### The volume per atom of ZnAlAuO4 (R3m) and the pressure needed to reach a given value

Using PBEsol in VASP, we search for the pressure at which the volume per atom of ZnAlAuO4 (R3m) equals 11.12 Å³ to within 0.04 Å³. The calculations, however, can be carried out only at 0, 4, 8 and 16 GPa, so any answer has to come from among these settings.

We begin at 0 GPa, where the calculation yields 11.34 Å³. So far the result is too high. Physics tells us that pressure lowers the volume per atom, and following that hint we move to 4 GPa, where the value comes out at 11.10 Å³. The result therefore lies close enough to the target of 11.12 Å³, and we stop after two runs.